Which biaxial strain in the (11-20) plane brings the maximum atomic spin moment of Ti2CrCN2 (P-3m1) to 2.219 μB, within 0.007 μB, can be answered with PBEsol calculations in VASP, and that is what was done here. We can run the calculation at -2.25, -1.5, -0.75 and 0 % and at no other setting.

The search begins at 0 %, which gives 2.240 μB.

The first run used the setting at the very end of the range, and its result was too high, so the search continued with the settings on the only side left, beginning with -0.75 %. It gave 2.207 μB. The search ends without a match. Between -0.75 % and 0 %, two adjacent settings, the result passes through 2.219 μB, but neither falls within the tolerance. The nearer of the two is -0.75 %, giving 2.207 μB, and a linear estimate places the target near -0.48 %.